For ThO2 (Pnma), the strain along [010] under uniaxial stress that gives a mean nearest-neighbour distance of 2.3603 Å within 0.0005 Å is determined with PET-MAD-S 1.6, using UPET. Calculations can be carried out at -2, -1, 0, +1 and +2 % and at no other settings.

A value of 2.3519 Å results from the initial run at +2 %. +1 % was chosen next and gave 2.3568 Å. It was selected because the first run, made at an extreme setting, gave a value that was too low, which leaves only the settings on one side. A linear estimate from the last two runs places the target at about +0.3 %. The run is made at 0 %, the nearest available setting, and gives 2.3589 Å. From a straight line through the two most recent results, the target is expected near -0.7 %. At -1 %, the closest available setting, 2.3603 Å is obtained. The tolerance is met, and the search is concluded after four runs.